For Zr2TiPb3O9 (P3m1), the question is what share of Pb replaced by Ba gives a birefringence of -0.0679, within 0.0050. Runs at different settings were calculated in VASP with PBE. Only a fixed set of settings is available for the runs, namely 0, 33.3, 66.7 and 100 %.

Starting at 0 %, the calculated value is -0.1028.

Since the first result was too low and it came from the setting at the very end of the range, the search had to move in the only direction left. This led to 66.7 %, which gave -0.0695.

This is within the tolerance of the target, so the search ends here.